Among 10 films that contain indium, one was sought whose electron affinity came to 4.59 eV, to within 0.05 eV. The candidates were calculated one by one with HSE06@PBE, using GPAW 26.7.0. All structures used here had first been relaxed with r2SCAN.

The band gap of each candidate was known from earlier calculations and is listed in the following table.

| candidate | crystal structure | film | band gap (eV) |
|---|---|---|---|
| GaInP2(11-20) | R3m | 4.0 Å | 2.573 |
| InCl(001) | Cmcm | 6.7 Å | 2.699 |
| Ga2InAsP2(010) | Cm | 4.0 Å | 2.482 |
| InP(11-20) | wurtzite | 4.1 Å | 2.702 |
| InTlTe2(101) | I4/mcm | 10.9 Å | 1.357 |
| InAgS2(110) | Pna2_1 | 10.6 Å | 1.821 |
| ZnIn2Se4(101) | I-42m | 10.2 Å | 1.918 |
| InTlS2(100) | I4/mcm | 7.7 Å | 1.994 |
| AlInP2(100) | Pmn2_1 | 6.0 Å | 1.863 |
| AlIn2Sb3(11-20) | P3m1 | 9.1 Å | 1.337 |

Among films that contain indium, a larger band gap had mostly gone with a smaller electron affinity in earlier results. The choice of candidates followed this trend.

The first crystal calculated was InAgS2(110). Its electron affinity came out at 4.79 eV.

As the value was above the target, InTlS2(100) was calculated next, having a larger band gap, 1.994 eV. It gave 4.61 eV.

The crystal examined last was accordingly the one being looked for.